**Progress on finding the pressure that gives GeBi2Te4 (R-3m) the wanted lattice parameter a**

The question for this part of the work was at what pressure the lattice parameter a of GeBi2Te4 (R-3m) comes to 4.36 Å, within 0.01 Å. We answered it with rev-vdW-DF2 calculations in VASP. The set of settings we were able to run comprises 0, 1.5, 3 and 4.5 GPa and nothing else.

Our starting point was 3 GPa, where the calculation gave 4.28 Å. Since pressure usually shortens the lattice parameters, and the value found so far was too low, the search shifted to 0 GPa, where the result was 4.36 Å. That is close enough to the target of 4.36 Å, and no further runs were needed.